**Determination of the pressure at which NiCu5Sn2 (Amm2) attains a target volume per atom**

It was to be determined at which pressure the volume per atom of NiCu5Sn2 (Amm2) comes to 13.2 Å³ within 0.1 Å³. Calculations were performed with UPET 0.3.1 at the PET-OMat-S level. For this search, computations are limited to the settings 0, 2.5, 5, 7.5 and 10 GPa.

A first calculation was made at 0 GPa, yielding 14.1 Å³. A value that is too high has been obtained up to this point. Since pressure lowers the volume per atom, the setting 5 GPa is selected next, and the result is 13.6 Å³. According to a straight line through the last two runs, the target lies at about 9.0 GPa. The closest setting available, 10 GPa, gave 13.2 Å³. The target of 13.2 Å³ is thus met within the tolerance, and the search is ended after three runs.